### Setting the minimum direct gap of Ta2O5 (C2/m) by strain along [010] under uniaxial stress

The aim is the strain along [010] under uniaxial stress at which the minimum direct gap of Ta2O5 (C2/m) comes to 3.280 eV, within 0.006 eV. The runs use PBEsol in VASP. Only the settings -1.6, -0.8, 0, +0.8 and +1.6 % can be computed.

At 0 %, the first run yields 3.298 eV. Above the target, and with one run the way to go is unclear. The run at +1.6 % gives 3.231 eV.

A straight line through the last two runs reaches the target at about +0.43 %. The nearest available setting, +0.8 %, gives 3.267 eV. The settings 0 % and +0.8 % are neighbours, and the target of 3.280 eV falls between their results. Neither is within tolerance. The best available is +0.8 %, with 3.267 eV. Interpolation between the two suggests about +0.46 %.